Searching among crystals that contain tellurium for a wanted effective hole mass

Which of 16 crystals that contain tellurium has an effective hole mass of 0.67 mₑ, within 0.03 mₑ? We calculate the effective hole mass with r2SCAN in GPAW, one candidate at a time. Before these calculations, the crystal structures had been relaxed with a different method, PBEsol.

The table below lists the band gap of each candidate, taken from earlier calculations.

\begin{tabular}{lrr}
\hline
candidate & structure & band gap (eV) \\
\hline
GaAgTe2 & I-42d & 0.751 \\
HgCdTe2 & P3m1 & 0.337 \\
Zn2HgTeS2 & P3m1 & 0.297 \\
CuTeCN & R3m & 1.495 \\
MgHg2Te3 & P3m1 & 0.361 \\
Cs2TeBrCl5 & I4mm & 2.623 \\
Ca4Te3Se & Pm-3m & 1.977 \\
CaGaInTe4 & I-4 & 0.983 \\
MgZn3Te4 & I-42m & 2.071 \\
GaCd2AgTe4 & I-42m & 0.974 \\
RbYTe2 & R-3m & 1.597 \\
Li8TeS3 & Pm-3m & 2.972 \\
Li2AlGaTe4 & I-4 & 2.017 \\
KFeTe2 & C2/c & 0.603 \\
MgCd2Te3 & P3m1 & 1.661 \\
YTlTe2 & R-3m & 0.601 \\
\hline
\end{tabular}

Earlier results for crystals that contain tellurium show that those with a larger band gap mostly have a larger effective hole mass. We can use this to guide our choice.

The first candidate is RbYTe2, and its effective hole mass comes out as 0.36 mₑ. We are below the target, so we go to MgZn3Te4, whose band gap of 2.071 eV is larger. This gives 0.28 mₑ. This is a reminder that a rule of thumb can fail: MgZn3Te4 took us further from the target. The band gap is not the only factor, so we keep searching. To bring the value up toward the target, we try Li8TeS3, with a larger band gap of 2.972 eV. The result is 0.65 mₑ. This is within the tolerance of the target, so this crystal is the one we were looking for.